Tuning the in-plane stress of AlIn2AsP2 (P3m1) by biaxial strain in the (0001) plane

We determine the biaxial strain in the (0001) plane for which the in-plane stress of AlIn2AsP2 (P3m1) comes to -1.98 GPa, within 0.40 GPa, by a sequence of calculations with GFN1-xTB in tblite 0.8.0. At settings other than -3, -1.5, +1.5 and +3 %, no runs could be done.

The search begins at +3 %, where the result is 3.26 GPa. It is known that more stretching needs more tensile stress. With the current value too high, the search therefore moves to +1.5 %, where the result is 1.60 GPa. Drawing a straight line through the two most recent results gives an estimate of about -1.7 %. At the nearest available setting, -1.5 %, the value is -1.82 GPa. Since this value satisfies the tolerance, the search terminates after three runs.